In this part we want to find the share of S replaced by As at which the gap between filled and empty levels of Cs2S3 (Cmc2_1) reaches 1.05 eV, within 0.10 eV. To answer this we ran calculations with PBE in CP2K. For the crystal structures we relied on a previous relaxation done with PBEsol. Our choice was restricted to the settings we could actually run, which were 0, 5.56, 8.33 and 16.67 %.

The first run, at 0 %, gives 1.31 eV.

The value from the first run, at the extreme setting, was too high. With only one direction left to go, we moved on to 8.33 %. This run gave 0.52 eV.

The runs at 0 % and 8.33 % enclose the target. At 5.56 %, between them, the result is 0.63 eV.

In the end no setting worked. The settings 0 % and 5.56 % are neighbours, and 1.05 eV falls between their results, yet both miss the tolerance. The nearest is 0 %, giving 1.31 eV, and a linear interpolation puts the target at roughly 2.1 %.